An effective hole mass of 0.489 mₑ, to within 0.070 mₑ, is wanted from among 8 crystals of two elements. The effective hole mass is worked out in GPAW with GLLB-SC, one crystal at a time. Relaxation of the structures was done first, with PBE. Values of minimum direct gap for the candidates come from earlier calculations and are given below.

```
candidate    structure  minimum direct gap (eV)
B6P               R-3m                     3.82
Hf3N4            Fd-3m                     2.65
GeO2          P4_12_12                     6.06
Li3Sb            Fm-3m                     3.32
Si4Sn               Cm                     0.84
WO3             P6/mmm                     2.75
AlSb          wurtzite                     1.84
AlN        zinc blende                     6.22
```

In earlier results for crystals of two elements, the effective hole mass was mostly larger where the minimum direct gap was larger. This rule, limited to crystals of two elements, informs the selection. GeO2 is calculated first and gives 3.208 mₑ. Since the value is too high, Si4Sn is chosen for its smaller minimum direct gap of 0.84 eV. Its result is 0.205 mₑ. A straight line through the two latest results meets the target at a minimum direct gap of about 1.33 eV. AlSb (1.84 eV) is the nearest still untried, and it gives 0.254 mₑ. Since the value is too low, Hf3N4 is chosen for its larger minimum direct gap of 2.65 eV. Its result is 0.875 mₑ. Nothing suitable turned up in four runs. The guiding rule, applied to the results to date, places the minimum direct gap between 1.84 eV and 2.65 eV. No untested candidate lies in that interval. The closest value was that of AlSb, at 0.254 mₑ.